We seek, among 9 crystals of two elements, one whose Fermi velocity is 5.5 ×10⁵ m/s within 0.2 ×10⁵ m/s, calculating the Fermi velocity of one candidate at a time with LDA in GPAW.

For each candidate, the volume per atom is already available from earlier calculations:

| candidate | structure | volume per atom (Å³) |
|---|---|---|
| AlP | NiAs type | 15.62 |
| TaMo3 | Cmmm | 15.49 |
| Ge2Sn | antifluorite | 24.04 |
| ZnCo | CsCl type | 10.95 |
| ZrC | rock salt | 12.42 |
| CdAg3 | I4/mmm | 16.60 |
| Al2Rh | antifluorite | 16.11 |
| Cu2Au | CdI2 type | 13.37 |
| WP2 | I4/mmm | 13.23 |

For crystals of two elements, earlier results indicate that volume per atom and Fermi velocity mostly rise together: a larger volume per atom usually means a higher Fermi velocity. The next candidate is picked on this basis.

Starting with ZnCo, the Fermi velocity comes out as 2.2 ×10⁵ m/s. Below the target, so the choice moves to a larger volume per atom. TaMo3 (15.49 Å³) gives 7.3 ×10⁵ m/s. Linear estimate from the last two results: volume per atom about 13.89 Å³. Closest remaining candidate: Cu2Au, at 13.37 Å³. Result: 10.7 ×10⁵ m/s. With Cu2Au, the result moved away from the target. The rule of thumb fails here, so volume per atom is not the only factor. The search continues. Since the last result is too high, the next candidate has a smaller volume per atom: ZrC, at 12.42 Å³, giving 5.6 ×10⁵ m/s. The result matches the target 5.5 ×10⁵ m/s, so this is the crystal looked for. The search stops after four runs.